Finding the biaxial strain in the (100) plane at which LuScSi2O7 (C2) reaches a target effective electron mass

We look for the biaxial strain in the (100) plane at which LuScSi2O7 (C2) has an effective electron mass of 2.393 mₑ. A difference of 0.020 mₑ is allowed. The runs use PBEsol in VASP 6.6.1. The choice is limited to 0, +1.2, +2.4 and +3.6 %. A run at a setting in between is not possible.

At 0 %, the first run gives 2.056 mₑ. We started at an extreme setting. The value there is too low. This leaves settings on one side only. Next comes +1.2 %, with a result of 2.117 mₑ. Still not there. We continue in the same direction to +3.6 %, which gives 2.401 mₑ. The value matches 2.393 mₑ within the tolerance, and no further run is needed.